Which of 14 crystals that contain cadmium has a longitudinal speed of sound of 4.194 km/s, within 0.100 km/s? We calculate the longitudinal speed of sound with SevenNet-l3i5+D3(BJ) in SevenNet 0.13.0, one candidate at a time. Here are the values of mean nearest-neighbour distance for the candidates, known from earlier calculations.

```
candidate	structure	mean nearest-neighbour distance (Å)
Zn3Cd2Te5	R3m	2.6879
ZnCdSe2	P3m1	2.5114
MgCd4O5	R3m	2.1432
ZnCdGe2O6	R3	1.9407
Be3Cd3Se5S	P3m1	2.3262
Mg3Cd3Se5S	P3m1	2.5662
MgCd2HgS4	Cm	2.4914
Cd4SiGeO8	P2/m	1.9934
Mg4CdO5	Immm	2.1021
ZnCdC2O6	R32	1.4796
Cs2CdSeSO6	R3m	1.9814
MgZn2Cd3Te6	P3m1	2.7421
CdTe	wurtzite	2.8270
BeCd3Te2Se2	P3m1	2.5770
```

Among crystals that contain cadmium, a larger mean nearest-neighbour distance usually goes with a lower longitudinal speed of sound, according to earlier results. This helps us decide which candidate to try next.

1. We begin with BeCd3Te2Se2, which gives 3.413 km/s.
2. The result is below the target. We therefore move to a smaller mean nearest-neighbour distance and try Be3Cd3Se5S (2.3262 Å), which gives 3.869 km/s.
3. A straight line through the last two results puts the target at a mean nearest-neighbour distance of about 2.1475 Å. Of the candidates left, MgCd4O5 comes nearest (2.1432 Å), and it gives 4.727 km/s.

After three runs, we have to stop here. The results and the search rule point to a mean nearest-neighbour distance somewhere from 2.1432 Å to 2.3262 Å, and no candidate we have not yet tried lies in that window. The nearest we came was Be3Cd3Se5S's value of 3.869 km/s.